This record follows a search through 12 films with (111) faces for an electron affinity of 3.8 eV, within 0.1 eV. Each candidate is calculated in turn with PBE, using VASP. The band gap of each candidate is known from earlier calculations and is listed below.

```
candidate       crystal structure                              film  band gap (eV)
Si3H(111)                       –  10 Å, H-capped, H at the surface            1.1
Li2Te(111)                      –           11 Å, Li at the surface            2.8
Cu2O(111)                   Pn-3m                            12.4 Å            0.4
Si(111)                   diamond                  12.6 Å, H-capped            1.0
SrF2(111)                fluorite                            10.1 Å            6.3
TeS3(111)                   Im-3m                             9.6 Å            0.2
Mg2Sn(111)           antifluorite                             3.9 Å            0.3
C(111)                    diamond                   6.2 Å, H-capped            2.9
Tl2SnCl6(111)               Fm-3m                            17.8 Å            2.6
Rb2TiCl6(111)               Fm-3m                             5.9 Å            2.3
Ag2O(111)                   Pn-3m                             8.3 Å            0.5
Na2Li4Te3(111)                  –           11 Å, Na at the surface            1.6
```

Among films with (111) faces, a larger band gap has mostly gone with a smaller electron affinity in earlier results. We use this to pick the next candidate.

For the first candidate, Li2Te(111), the electron affinity comes out as 1.7 eV.

Since the value falls short of the target, Ag2O(111) was taken next because of its smaller band gap of 0.5 eV. The result is 4.6 eV.

The last two results, joined by a straight line, suggest a band gap of about 1.1 eV. Among those left, Si3H(111) (1.1 eV) is closest. The result is 3.7 eV.

That matches the target of 3.8 eV, so this crystal is the one sought.